# Matching a required longitudinal speed of sound within a set of crystals of space group R-3m

Among 10 crystals of space group R-3m, the search looks for one with a longitudinal speed of sound of 5.64 km/s, within 0.10 km/s. Each candidate is calculated separately with PET-OMat-S in UPET.

Earlier calculations give the volume per atom of each candidate, listed below.

<table>
<tr><th>candidate</th><th>volume per atom (Å³)</th></tr>
<tr><td>Ta4VC5</td><td>10.813</td></tr>
<tr><td>Cs4MnNi3F12</td><td>16.889</td></tr>
<tr><td>Ta2Nb3N5</td><td>10.999</td></tr>
<tr><td>Pt4GeS5</td><td>16.555</td></tr>
<tr><td>CuPTe2</td><td>21.965</td></tr>
<tr><td>Mg</td><td>22.732</td></tr>
<tr><td>Co2Ni4Pd</td><td>11.571</td></tr>
<tr><td>PtGeO2</td><td>12.690</td></tr>
<tr><td>CsLuS2</td><td>28.139</td></tr>
<tr><td>Zr3TaN4</td><td>11.755</td></tr>
</table>

In crystals of space group R-3m, the longitudinal speed of sound is mostly lower when the volume per atom is larger, as earlier results show. The search uses this trend to pick candidates. First calculated is Pt4GeS5. Its longitudinal speed of sound comes out as 3.90 km/s. The result is too low, so the next candidate has a smaller volume per atom: Ta4VC5, with 10.813 Å³. It gives 6.56 km/s. Linear estimate from the last two results: a volume per atom of about 12.799 Å³. Nearest candidate left: PtGeO2, with 12.690 Å³, giving 4.49 km/s. From the last two results, a linear estimate puts the target at about 11.647 Å³ in volume per atom. Among those left, Co2Ni4Pd is nearest at 11.571 Å³, and its result is 5.61 km/s. This crystal meets the target of 5.64 km/s, found after four runs.